At which strain along [100] under uniaxial stress does the volume per atom of ZrTi3Nb2N6 (P4/mmm) come to 10.634 Å³, within 0.010 Å³? We answer this with r2SCAN calculations in VASP 6.6.1. Runs are possible only at 0, +1.5, +3 and +4.5 %.

Starting at +1.5 % gives 10.495 Å³.
So far the result is too low, and stretching a crystal usually gives it more volume. The search therefore moves to +4.5 %, giving 10.637 Å³.
The result meets the target of 10.634 Å³ within tolerance, and the search is complete.